Matching a specified maximum zone-centre phonon frequency without LO shift among crystals that contain cadmium

Using UPET 0.3.1 and PET-OMAD-S, the maximum zone-centre phonon frequency without LO shift is calculated for candidates from a set of 13 crystals that contain cadmium, one at a time, until a value within 8.00 cm⁻¹ of 152.50 cm⁻¹ is found.

Values of mean nearest-neighbour distance for all candidates are available from earlier calculations and are given in the table.

| candidate | structure | mean nearest-neighbour distance (Å) |
|---|---|---|
| LiBe2CdGe | P4/nmm | 2.507 |
| Cd3SnTe2Se2 | C2/m | 2.837 |
| Cd3Te2Se | P-3m1 | 2.916 |
| K4CdP2 | R-3m | 2.892 |
| CdSnSbI | Pmmn | 3.061 |
| LiCdBi | half-Heusler | 2.942 |
| NaCdSb | P4/nmm | 3.019 |
| ScCdPS | R3m | 2.481 |
| CdAg2 | I4/mmm | 2.833 |
| Zn4CdTe5 | R3m | 2.645 |
| LiAl2Cd2 | P4/nmm | 2.761 |
| ZnCd3HgTe5 | R3m | 2.759 |
| MgCd3SeS3 | R3m | 2.494 |

Earlier results for crystals that contain cadmium show that those with a larger mean nearest-neighbour distance mostly have a lower maximum zone-centre phonon frequency without LO shift. This guides the choice of candidates. Candidate 1: Zn4CdTe5. Calculated maximum zone-centre phonon frequency without LO shift: 198.20 cm⁻¹. Since the value exceeds the target, the search moves to a larger mean nearest-neighbour distance. ZnCd3HgTe5, at 2.759 Å, gives 182.38 cm⁻¹. Assuming a linear relation between the last two points gives 2.974 Å. The remaining candidate closest to this in mean nearest-neighbour distance is LiCdBi (2.942 Å). Its value is 218.73 cm⁻¹. The result for LiCdBi moved away from the target, contrary to the rule of thumb. Mean nearest-neighbour distance therefore does not determine the outcome alone. The search continues. To lower the result, CdSnSbI is chosen, whose mean nearest-neighbour distance is larger (3.061 Å). Its value is 140.59 cm⁻¹. From a linear estimate, the target corresponds to a mean nearest-neighbour distance near 3.043 Å. NaCdSb, with 3.019 Å, is the nearest remaining choice and gives 152.16 cm⁻¹. The search is complete: the crystal sought has been identified after five runs.